For CdSe (zinc blende), the uniaxial strain along z is varied until the pressure comes to 1.37 GPa within 0.07 GPa. Method: r2SCAN, program: the unnamed code. No settings other than -3, -2.5, -2, -1.5, -1 and −0.5 % can be run.

A first run at −1.5 % gives 0.81 GPa. The value so far is too low. Since stretching a crystal lowers the pressure in it, the next setting was taken on the side this indicates: −2 %, which gave 1.09 GPa. By a straight line through the two latest results, the target lies at about −2.50 %. The run at −2.5 %, nearest to it, gives 1.38 GPa. The result lies within the tolerance of the target, so the search was ended after three runs.